### Identifying a crystal with a target surface energy among films that contain strontium

The task was to identify which of 13 films that contain strontium has a surface energy of 0.379 J/m² within 0.040 J/m². The surface energy was computed successively for individual candidates with r2SCAN+D3(BJ)-ATM in the unnamed code. The following table gives the mean nearest-neighbour distance of the candidates, taken from earlier calculations.

```
candidate	crystal structure	film	mean nearest-neighbour distance (Å)
SrHfO3(100)	Pnma	11.6 Å	2.1055
SrCaZn4P4(010)	C2/m	6.0 Å	2.4825
SrCu2S2(100)	I4/mmm	11.2 Å	2.3962
SrTiO3(100)	I4/mcm	8.3 Å	1.9949
Sr2ZnCu2S2O2(100)	I4/mmm	6.0 Å	2.2396
SrF2(311)	fluorite	5.3 Å	2.3032
SrCl2(100)	Pnnm	16.5 Å	2.8572
SrCa4O5(010)	C2/m	3.4 Å	2.1626
SrTa2O6(11-20)	P-31m	10.6 Å	1.9730
KSrCO3F(11-20)	P-6m2	7.8 Å	1.8210
SrAlGaSe4(100)	P4/nbm	15.3 Å	2.5137
Sr2ZnAsP(110)	Cmc2_1	12.2 Å	2.6255
Sr2ZrTiO6(100)	I4/m	8.3 Å	2.0437
```

Earlier results for films that contain strontium show that those with a larger mean nearest-neighbour distance mostly have a lower surface energy. This trend was used to guide the choice among the candidates.

We began with Sr2ZnAsP(110), for which the surface energy is 1.075 J/m².

Since the result is too high, SrCl2(100), whose mean nearest-neighbour distance is larger at 2.8572 Å, was calculated next, giving 0.363 J/m².

This crystal thus satisfies the target of 0.379 J/m² within the tolerance and is the one sought.